The task is to find, among 12 crystals that contain germanium, one whose effective hole mass is 0.502 mₑ within 0.080 mₑ. Calculations use r2SCAN+D3(BJ) in VASP 6.6.1, one crystal at a time. The band gap of each candidate, known from earlier calculations:

```
candidate,structure,band gap (eV)
GeBr4,P-43m,2.71
GeSnSe3S,Pm,0.36
GeSnSe2S2,P3m1,0.31
Si3GeS8,I-42m,1.62
SiGeS4,Pccm,2.50
GeP,C2/m,0.68
Ge3Sb2O9,P6_3/m,3.56
GeSnO3,C2/m,0.84
CuGeH12N2O6,P-1,1.57
GePbBr6,P312,1.29
Ge2H2O3,R-3,4.89
GeBiTe3,P-31m,0.51
```

Among crystals that contain germanium, a larger band gap has mostly gone with a larger effective hole mass in earlier results, and the choice follows this. First: CuGeH12N2O6, with an effective hole mass of 2.148 mₑ. That is too high, so a crystal with a smaller band gap is next: GeSnSe2S2, at 0.31 eV. It gives 0.482 mₑ. This is the crystal that was sought, and the search ends.